There are 11 crystals of four elements to choose from. The target is a maximum zone-centre phonon frequency without LO shift of 673 cm⁻¹, with a tolerance of 20 cm⁻¹. The candidates are calculated one after another with PBE in VASP 6.6.1. The table below lists the mean nearest-neighbour distance of each candidate. These values come from earlier calculations.

```
candidate          mean nearest-neighbour distance (Å)
Zn2GeSnO6 (R3)                                   1.968
NaCaLaCl6 (P312)                                 2.797
GaCuTeSe (P4/mmm)                                2.743
MgCd2SeS2 (P3m1)                                 2.550
Al3In2Sb4As (R3m)                                2.695
CrCuAsBr (R3m)                                   2.414
Ca2Li2SbAs (P4mm)                                2.713
CdGeAsN (P3m1)                                   2.111
InCuAuSn (P3m1)                                  2.710
SiGeSn2O8 (Cmm2)                                 1.891
Zn2Cd2Te3Se (R3m)                                2.654
```

Among crystals of four elements, a larger mean nearest-neighbour distance mostly goes with a lower maximum zone-centre phonon frequency without LO shift. This is known from earlier results. It helps us choose the next candidate.

For the first run, I chose Zn2Cd2Te3Se. Its calculated maximum zone-centre phonon frequency without LO shift is 204 cm⁻¹.

This is too low. The next choice is SiGeSn2O8, which has a smaller mean nearest-neighbour distance of 1.891 Å. Its result is 783 cm⁻¹.

A linear estimate from the last two results gives a mean nearest-neighbour distance of about 2.036 Å. The closest remaining candidate is Zn2GeSnO6, at 1.968 Å. Its result is 662 cm⁻¹.

The target of 673 cm⁻¹ is met within the tolerance. The search over crystals took three runs.